## Finding the share of Si replaced by Ge for a set volume per atom in Si (diamond)

This entry finds the share of Si replaced by Ge at which the volume per atom of Si (diamond) reaches 22.54 Å³, within 0.10 Å³. Calculations with PBEsol in GPAW 26.7.0 supply each value. Only the settings 0, 12.5, 50, 87.5 and 100 % are available for this search.

The initial setting is 12.5 %, and the result is 20.44 Å³. The result lies below the target. A second run at 50 % shows the direction and gives 21.46 Å³.

By a linear estimate from the last two runs, the target lies at about 90 %. At the nearest setting, 87.5 %, the result is 22.58 Å³. This meets the target of 22.54 Å³ within the tolerance, so no further run follows.

The table below lists every run described above, in the order of execution.

```
share replaced (%)  volume per atom (Å³)
12.5                               20.44
50                                 21.46
87.5                               22.58
```